The aim was to find the biaxial strain in the (0001) plane at which the minimum direct gap of AlGaSbP (R3m) reached 0.30 eV, within 0.01 eV. Calculations with PBE in Quantum ESPRESSO 7.5 were used. Runs were possible only at -1, 0, +1 and +2 %.

A first calculation at −1 % returned 0.34 eV. Since the opening run sat at the edge of the available settings and came out too high, only one direction was left to search. +1 % followed and returned 0.26 eV. The last two results, joined by a straight line, pointed to about 0.0 %. The nearest setting was 0 %, which gave 0.30 eV. This was within the tolerance, and the search for 0.30 eV ended after three runs.